The goal is a formation energy of -2.04 eV/atom, to within 0.10 eV/atom, among 10 crystals that contain zinc. Candidates are calculated one after another with PBE+U in VASP 6.6.1.

Earlier calculations give the following volumes per atom for the candidates.

\begin{tabular}{lr}
\hline
candidate & volume per atom (Å³) \\
\hline
MgMnZnO4 (Imma) & 10.66 \\
Ba2MnZn2F10 (C2/m) & 14.68 \\
EuZn5Ga (P6\_3/mmc) & 18.30 \\
Ta2Zn2Fe2O9 (C2) & 11.60 \\
Mn9Zn2CdO16 (C2) & 11.76 \\
Gd3Mg8Zn6Cu (P-62m) & 20.50 \\
ZnCrTl2F7 (Ima2) & 16.20 \\
Gd3Zn4Ge4 (Immm) & 19.90 \\
Nb2ZnNi2O8 (C2/c) & 11.40 \\
MnZn2Cr2O8 (P2\_1/c) & 14.17 \\
\hline
\end{tabular}

In earlier results for crystals that contain zinc, volumes per atom and formation energies mostly rise together: a larger volume per atom, a higher formation energy. The selection follows this trend.

1. We start with MgMnZnO4 and obtain -2.23 eV/atom.
2. Too low, so next comes a crystal with a larger volume per atom: Nb2ZnNi2O8, at 11.40 Å³. It gives -2.26 eV/atom.
3. Against the rule of thumb, the value for Nb2ZnNi2O8 is further from the target. The volume per atom is clearly not the whole story. Since that is too low, Mn9Zn2CdO16, with a larger volume per atom of 11.76 Å³, is next. Result: -1.97 eV/atom.

The crystal fits the target -2.04 eV/atom. The search is finished.